We search 10 crystals with the fcc structure for a Drude plasma energy of 3.94 eV, allowing a tolerance of 0.30 eV. Each candidate is treated individually with VASP at the AM05 level. The Fermi velocity of each candidate, known from earlier calculations, is listed below.

```
candidate  mean Fermi velocity (×10⁵ m/s)
Ir                                   7.91
Ca                                   3.63
Pt                                   4.34
Pd                                   2.96
Ti                                   3.53
K                                    8.05
Ag                                  14.14
Rh                                   6.23
Au                                  13.40
Al                                  14.81
```

Among crystals with the fcc structure, previous calculations indicate that a higher Fermi velocity generally accompanies a higher Drude plasma energy, and the selection is made accordingly.

The first candidate is Au, with a calculated Drude plasma energy of 8.96 eV. The value lies above the target. The next candidate, Ca, has a lower Fermi velocity of 3.63 ×10⁵ m/s and gives 4.21 eV. Accordingly, this is the crystal in question, and the search ends here.